**Finding a crystal with a wanted longitudinal speed of sound among crystals with the rock-salt structure that contain germanium**

The task is to pick from 9 crystals with the rock-salt structure that contain germanium the one whose longitudinal speed of sound is 4.270 km/s, to within 0.060 km/s. Each candidate in turn is calculated with PBEsol, using GPAW.

The table below shows the mean nearest-neighbour distance of each candidate, as found in earlier calculations.

| candidate | mean nearest-neighbour distance (Å) |
|---|---|
| TaGe | 2.60 |
| HfGe | 2.69 |
| ZrGe | 2.70 |
| GeS | 2.67 |
| GeSe | 2.78 |
| GeSb | 2.86 |
| GeC | 2.17 |
| GeTe | 2.95 |
| NbGe | 2.60 |

Earlier results for crystals with the rock-salt structure that contain germanium link the two properties: a larger mean nearest-neighbour distance usually means a lower longitudinal speed of sound. We use this to choose.

Starting with GeS, we obtain 5.630 km/s. The result exceeds the target, so a larger mean nearest-neighbour distance is needed. GeTe has 2.95 Å and gives 4.298 km/s. That matches the target of 4.270 km/s. The search ends here.